### The strain along [110] under uniaxial stress required for a set uniaxial stress in Si (diamond)

For Si (diamond), the uniaxial stress depends on the strain along [110] under uniaxial stress. Using PBEsol in VASP, we search for the strain along [110] under uniaxial stress that gives -1.76 GPa, within 0.40 GPa. Consider only -2.4, -1.2, +1.2 and +2.4 %, since runs at any other setting are not possible here.

At +2.4 %, the calculation yields 3.61 GPa.

With the value too high, the next setting is chosen on the side indicated by the fact that more stretching needs more tensile stress. This is -1.2 %, and the result is -1.94 GPa. The value is accepted. In total, two runs were made.